At what biaxial strain in the (110) plane does the density of Sr3TiRuO7 (I4mm) come to 5.523 g/cm³, within 0.010 g/cm³? This is answered by calculations with SevenNet-l3i5, carried out in SevenNet. Within this data set, results can only be looked up at -4.5, -3, -1.5 and 0 %.

The search starts at 0 %, where the result is 5.423 g/cm³. Because stretching a crystal usually lowers its density, a value that is too low tells us which side to search next. The next setting is -3 %, with a result of 5.617 g/cm³. A linear estimate from the last two runs gives about -1.5 %. The next run is therefore at -1.5 %, the nearest available setting, and the result is 5.520 g/cm³. That lies close enough to the target of 5.523 g/cm³, so no further runs are needed.